For Ga7InTe3Se5 (P3m1), the biaxial strain in the (0001) plane is sought at which the density comes to 5.093 g/cm³, with a tolerance of 0.020 g/cm³. Each run uses rev-vdW-DF2 as implemented in VASP 6.6.1. The available runs are restricted to the settings -3, -1.5, 0, +1.5 and +3 %.

The first run, at -3 %, gives 5.406 g/cm³. As the current value is too high and stretching a crystal usually lowers its density, the search moves to -1.5 %. The result there is 5.290 g/cm³.

The last two results, joined by a straight line, reach the target at roughly +1.0 %. At +1.5 %, the nearest available setting, the result is 5.093 g/cm³. With this result the target of 5.093 g/cm³ is met within the tolerance, and the search ends.

The runs described above are listed below in the order in which they were performed.

```
strain (%)  density (g/cm³)
-3                    5.406
-1.5                  5.290
1.5                   5.093
```